## The mean nearest-neighbour distance of crystals that contain iodine and the search for a target value

The aim is to find, among 10 crystals that contain iodine, a crystal whose mean nearest-neighbour distance is 2.73 Å within 0.04 Å. Each candidate is calculated in turn with PBEsol in the unnamed code. Each candidate comes with a known mean atomic mass:

| candidate | structure | mean atomic mass (u) |
|---|---|---|
| Rb2Pb2IBr2Cl3 | Pmm2 | 97.84 |
| Sb4PIO4 | C2/m | 70.89 |
| VNiI2F | P2/m | 76.49 |
| Cs2TeI6 | Fm-3m | 128.31 |
| Zn2SbI | P-6m2 | 94.86 |
| Cs2PdI6 | Fm-3m | 125.96 |
| ScI3O9 | P6_3 | 43.82 |
| Na2SiI5Br | I4mm | 87.61 |
| In4Sb3I3 | P2/m | 120.53 |
| KAs4IO6 | P6/mmm | 46.81 |

Earlier results for crystals that contain iodine show that those with a higher mean atomic mass mostly have a larger mean nearest-neighbour distance, and this guides the choice.

The first candidate is VNiI2F, and its mean nearest-neighbour distance comes out as 2.34 Å. That is too low, so a crystal with a higher mean atomic mass comes next: Rb2Pb2IBr2Cl3, with 97.84 u. It gives 3.02 Å. Linear estimate from the last two results: a mean atomic mass of about 88.73 u. The closest remaining candidate is Na2SiI5Br, at 87.61 u, giving 2.73 Å. This crystal is the one that was looked for, so the search ends here.